We looked for a crystal among 13 crystals of space group P2 whose minimum direct gap is 4.541 eV, with a tolerance of 0.100 eV. Each candidate was calculated in turn with LAK in VASP 6.6.1. The geometries were relaxed first, using r2SCAN, and then kept fixed for these calculations. We already have the mean atomic mass for all candidates. It is given in the following table.

| candidate | mean atomic mass (u) |
|---|---|
| HfSi2GeO8 | 36 |
| La2TaNbO8 | 57 |
| Al8As5P3 | 43 |
| HfSi2SnO8 | 40 |
| LuScTa2O8 | 59 |
| ZrHfSi2O8 | 38 |
| In8As5P3 | 87 |
| LaLuTaNbO8 | 60 |
| Lu2TaNbO8 | 63 |
| Sc2TaNbO8 | 41 |
| Ga8As5P3 | 64 |
| Y2TaNbO8 | 48 |
| YScTaNbO8 | 45 |

For crystals of space group P2, a higher mean atomic mass usually goes along with a smaller minimum direct gap, based on earlier results. This helped us choose the next candidate.

1. The first candidate is Al8As5P3, and its minimum direct gap comes out as 2.183 eV.
2. The result is too low. HfSi2GeO8, with a mean atomic mass of 36 u, is a candidate with a lower mean atomic mass, and it gives 4.734 eV.
3. Drawing a straight line through the two latest results, we expect the target near a mean atomic mass of 37 u. The closest remaining candidate is ZrHfSi2O8 at 38 u, which gives 4.758 eV.
4. This goes against the rule of thumb: ZrHfSi2O8 takes us further from the target. Clearly the mean atomic mass does not decide everything, so we continued. Since that is too high, HfSi2SnO8, with a higher mean atomic mass of 40 u, is next. Result: 4.561 eV.

So the answer is HfSi2SnO8, with a value of 4.561 eV. Getting there took four runs.